This search goes through 12 crystals of space group R3m looking for a minimum optical phonon frequency of 67.23 cm⁻¹, within 2.00 cm⁻¹. We run PET-MAD-S 1.6+D3(BJ) in UPET on one candidate at a time. For each candidate, the mean nearest-neighbour distance is known from calculations done before. The values are:

```
candidate    mean nearest-neighbour distance (Å)
In2AsP                                     2.566
AlIn4Sb5                                   2.764
AlGa3TlAs5                                 2.466
Sc4GaN5                                    2.046
Zn4SnSe2S3                                 2.397
Al2Ga5As5P2                                2.403
AlGaSbP                                    2.434
AlInSbAs                                   2.543
Bi3SbSe6                                   2.872
AlGa4As5                                   2.442
SnPbSbP                                    2.642
Al2CS                                      2.026
```

Earlier results for crystals of space group R3m show that those with a larger mean nearest-neighbour distance mostly have a lower minimum optical phonon frequency. We use this to guide the choice.

Our first calculation, for Zn4SnSe2S3, gives 20.45 cm⁻¹. The value is too low, so we went for Sc4GaN5, which has a smaller mean nearest-neighbour distance of 2.046 Å. It gives 66.12 cm⁻¹. This is the one we were looking for, found after two runs.